## Which of the crystals of space group Cm that contain arsenic had the wanted density of states near the Fermi level

To find which of 13 crystals of space group Cm that contain arsenic reached a density of states near the Fermi level of 0.14 states/eV per atom, within 0.02 states/eV per atom, candidates were calculated singly with PBE in CP2K. For each candidate, the mean nearest-neighbour distance was known from previous calculations. These values are collected in the following table.

<table>
<tr><th>candidate</th><th>mean nearest-neighbour distance (Å)</th></tr>
<tr><td>Al2Ga2AsN3</td><td>1.9950</td></tr>
<tr><td>AlGa3AsN3</td><td>2.0371</td></tr>
<tr><td>NbAsI</td><td>2.6370</td></tr>
<tr><td>TaNb3As2P2</td><td>2.5597</td></tr>
<tr><td>AlB3Bi2As2</td><td>2.2198</td></tr>
<tr><td>MoAsP</td><td>2.4771</td></tr>
<tr><td>Ga5AsP3N</td><td>2.2447</td></tr>
<tr><td>TaNb3Sb2As2</td><td>2.6750</td></tr>
<tr><td>AlIn2As2N</td><td>2.2134</td></tr>
<tr><td>TaNb3As2N2</td><td>2.3441</td></tr>
<tr><td>TaNb3Bi2As2</td><td>2.6907</td></tr>
<tr><td>Cu2AuAsSe3S</td><td>2.3783</td></tr>
<tr><td>AlBAs2</td><td>2.1761</td></tr>
</table>

For crystals of space group Cm that contain arsenic, earlier results suggested that a larger mean nearest-neighbour distance usually meant a higher density of states near the Fermi level, so the search followed that lead. First came Cu2AuAsSe3S, and its density of states near the Fermi level turned out to be 0.60 states/eV per atom. Too high, and the search moved to a smaller mean nearest-neighbour distance, choosing Al2Ga2AsN3 (1.9950 Å), which gave 0.09 states/eV per atom. Fitting a straight line to the two latest results gave a mean nearest-neighbour distance of about 2.0326 Å. The nearest remaining candidate, AlGa3AsN3 with 2.0371 Å, yielded 0.07 states/eV per atom. The result for AlGa3AsN3 moved away from the target, against the rule of thumb, so the mean nearest-neighbour distance was not all that counted. The search went on. With the result too low, the next pick was AlBAs2, whose mean nearest-neighbour distance was larger at 2.1761 Å. It gave 0.14 states/eV per atom. This was the crystal in question, since its value lay within the tolerance of the target.